At which biaxial strain in the (001) plane does the strain normal to the plane of Cs2SnCl6 (Fm-3m) reach 1.8 %, within 0.2 %? Calculations with PBE in VASP are used to find it. Calculations are limited to -2, -1, +1 and +2 %.

A first calculation at +1 % yields −0.9 %.

A crystal that is stretched in a plane usually gets thinner across it. With the value too low, −2 % is the next setting, and it yields 1.9 %.

This matches the target within tolerance. Two runs in total.